Task: find which of 11 crystals that contain zinc has a band gap of 0.5 eV, within 0.1 eV. Band gap calculated one candidate at a time with PBEsol in Quantum ESPRESSO. Known values of mean nearest-neighbour distance from previous calculations, per candidate:

| candidate | mean nearest-neighbour distance (Å) |
|---|---|
| Zn3Cd3SnSe7 (R3m) | 2.5293 |
| VZn2AsO7 (C2/m) | 1.7807 |
| ZnCdO2 (Pmc2_1) | 2.0220 |
| SrZnH2F2 (Cmmm) | 2.0615 |
| Mg3Zn2S5 (Immm) | 2.5281 |
| ZnCdSn4O10 (Amm2) | 2.0337 |
| ZnPt (WC type) | 2.6236 |
| MgZnCdSe3 (P3m1) | 2.5136 |
| MgZn3Se4 (P3m1) | 2.4516 |
| TiZnO3 (R-3) | 1.8993 |
| ZnCu2Pd (Heusler) | 2.5428 |

The choice of candidates relies on earlier results for crystals that contain zinc, in which a larger mean nearest-neighbour distance has mostly come with a smaller band gap. ZnCdSn4O10 first. Result 0.7 eV. Too high, so the search moves to a larger mean nearest-neighbour distance. SrZnH2F2, with 2.0615 Å, gives 0.6 eV. This is the crystal sought. Search closed.